Looking through crystals of space group Amm2 for a given effective hole mass

Which of these 9 crystals of space group Amm2 has an effective hole mass of 0.868 mₑ, within 0.050 mₑ? We find out by running PBE in CP2K on one candidate at a time. The structures we start from come out of an earlier relaxation with PBEsol, not with the method used here. Here is the minimum direct gap for each candidate, taken from earlier calculations.

| candidate | minimum direct gap (eV) |
|---|---|
| KHf2BiO6 | 4.0 |
| CaHf2PbO6 | 3.3 |
| NbGaPb2O6 | 1.9 |
| Li2TaNbO6 | 3.4 |
| Ga3InN4 | 0.8 |
| PbPN3 | 0.5 |
| NbPb2SbO6 | 2.1 |
| Zr2TiSn3O9 | 2.3 |
| Zr2TiPb3O9 | 2.8 |

We lean on a trend from earlier results. In crystals of space group Amm2, the ones with a larger minimum direct gap mostly show a larger effective hole mass, and that tells us where to look.

We start with Li2TaNbO6, and its effective hole mass comes out at 3.143 mₑ. Too high. We move to a smaller minimum direct gap and take PbPN3, whose minimum direct gap is 0.5 eV. It gives 0.843 mₑ. This crystal fits 0.868 mₑ, and the search ends here after two runs.